The task was to set the pressure so that CO2 (rutile) had a minimum optical phonon frequency of 114.66 cm⁻¹, within 2.00 cm⁻¹. Calculations with HSE06+D3 in VASP 6.6.1 answered it. The available settings were 0, 1, 2 and 4 GPa. No others could be used.

The search began at 0 GPa, which gave 88.46 cm⁻¹. The first run sat at the edge of the available settings, and its value came out too low. That left one side to search. 2 GPa came next and gave 114.82 cm⁻¹. The result was close enough to the target of 114.66 cm⁻¹. The search ended after two runs. Interpolating between the runs, exactly 114.66 cm⁻¹ would have been reached at about 1.99 GPa.